Target: a density of 7.1 g/cm³, with a tolerance of 0.1 g/cm³. Candidates: 11 crystals that contain selenium. Each is calculated in turn with revPBE+D3(BJ) in CP2K. The table below gives the known mean atomic mass of every candidate.

| candidate | structure | mean atomic mass (u) |
|---|---|---|
| Zn4Se3O | P-43m | 64 |
| Mg5TeSe4 | I-4m2 | 57 |
| BiSb3Te5Se | R3m | 129 |
| GaSe | P6_3/mmc | 74 |
| Cd5Hg3Se4S4 | R3m | 100 |
| Bi2Sb6Te10SeS | Pm | 127 |
| K5NaSe3 | P-62m | 51 |
| AuBiSe2 | R-3m | 141 |
| Zn2Hg2SeS3 | P3m1 | 88 |
| InSe | P-6m2 | 97 |
| BiSb3Te3Se2S | Cm | 115 |

Earlier results for crystals that contain selenium show that those with a higher mean atomic mass mostly have a higher density. We use this to guide the choice. Candidate one: Cd5Hg3Se4S4. Result: 6.2 g/cm³. The result is below the target, which points to a crystal with a higher mean atomic mass. For BiSb3Te3Se2S, with a mean atomic mass of 115 u, the value obtained is 6.7 g/cm³. From the last two results, a linear estimate places the target at a mean atomic mass of about 127 u. Among the candidates left, Bi2Sb6Te10SeS with 127 u is nearest. It gives 7.1 g/cm³. The value is within the tolerance, so the search ends with this crystal after three runs.